GaSb (zinc blende): which thickness of a film with (110) faces gave the band gap we were after

What we set out to find was the thickness of a film with (110) faces that brought the band gap of GaSb (zinc blende) to 0.49 eV within 0.03 eV, using PBE+rVV10L calculations in VASP 6.6.1. The structures we used had already been relaxed with PBE, a different method from the one used here. Only the settings 4.4, 8.8, 13.2 and 17.6 Å are admissible for the calculations.

At 4.4 Å, the starting point, the calculation gave 0.89 eV.
That first run, at the outermost setting, gave a value that was too high. Nothing lay past it, so we went the other way to 8.8 Å, and the result was 0.48 eV.
That was within the tolerance, so we stopped there.